Among 17 crystals that contain magnesium, one with a band gap of 3.325 eV, within 0.200 eV, is sought. The band gap is calculated for one candidate at a time at the PBEsol level with VASP.

Below, the candidates are given with the formation energy known from earlier calculations.

```
candidate,formation energy (eV/atom)
LiMg5O3F5 (R3m),-3.0641
Y2Mg (R32),0.0362
MgHgTeSe (P3m1),-0.5293
Mg2Cd2SeS3 (Cm),-0.9748
MgZn3O4 (R-3m),-1.7425
Mg2Pd3O8 (P6_3mc),-1.2176
MgCuMo2O8 (P2),-1.9541
MgS (zinc blende),-1.4129
Mg2Ge2N3Cl3 (R3),-0.7295
RbMg2TlF6 (P4/mmm),-3.0614
Mg2SiGeAs4 (I-4),-0.2589
LuMg2 (cubic Laves),-0.0174
MgGa2SnN4 (Pm),-0.4877
Mg5Cd3S8 (P-42m),-1.1155
MgCd2Hg3O6 (Cm),-0.8957
Y3MgTl2 (P-3m1),-0.3930
Mg3ZnSiGeO8 (P3m1),-2.3985
```

Among crystals that contain magnesium, a smaller band gap has mostly been found together with a higher formation energy in earlier work. The selection is guided accordingly.

1. Calculation of the first candidate, MgHgTeSe, gives 0.000 eV.
2. The value falls short of the target, so a candidate with a lower formation energy is chosen. For Mg3ZnSiGeO8 (−2.3985 eV/atom), 3.308 eV is obtained.

This crystal is therefore the one sought, and the search was ended after two runs.